# Adjusting share of As replaced by P to reach a target lattice parameter a for AlAsO4 (I-4)

At which share of As replaced by P does the lattice parameter a of AlAsO4 (I-4) equal 5.031 Å, within 0.004 Å? PBEsol calculations in GPAW 26.7.0 are used to answer this. Runs are available at 0, 25, 50, 75 and 100 % and at no intermediate or further settings.

The first calculation is done at 50 % and gives 5.059 Å. This is too high. Since one run does not show which direction to go, a second run is made at 0 %. It gives 5.108 Å. A linear estimate based on the last two runs gives 79 %. This is rounded to the nearest available setting, 75 %, which gives 5.033 Å. This is sufficiently close to the target of 5.031 Å, so the search ends after three runs.